## Crystals of space group P-4m2 screened for a given net spin moment per atom

We searched 9 crystals of space group P-4m2 for one with a net spin moment per atom of 0.099 μB, within 0.005 μB, calculating the net spin moment per atom of each candidate in turn with LDA in CP2K. The geometries came from an earlier relaxation with PBEsol. For each candidate, the density of states near the Fermi level was available from previous calculations. These values are listed here.

```
candidate,DOS within 0.2 eV of the Fermi level (states/eV per atom)
Mn3Co3Si2,1.01
CrAl2FeGe2,1.44
NaVCuN2,0.41
Cr3Fe3Ni2N2,1.51
In2Co3Ni3C2,0.79
Cr3Fe3Ni2C2,1.68
Cr3Fe3Ni2O2,1.47
RbVCuN2,0.50
KVCuN2,0.47
```

Among crystals of space group P-4m2, earlier results indicated that the net spin moment per atom was mostly smaller where the density of states near the Fermi level was higher. The search was guided by this.

First, NaVCuN2 was calculated, giving a net spin moment per atom of 0.126 μB. Since the value was too high, the next candidate had a higher density of states near the Fermi level. This was KVCuN2, with a density of states near the Fermi level of 0.47 states/eV per atom, and it gave 0.102 μB. This was the crystal in question, found after two runs.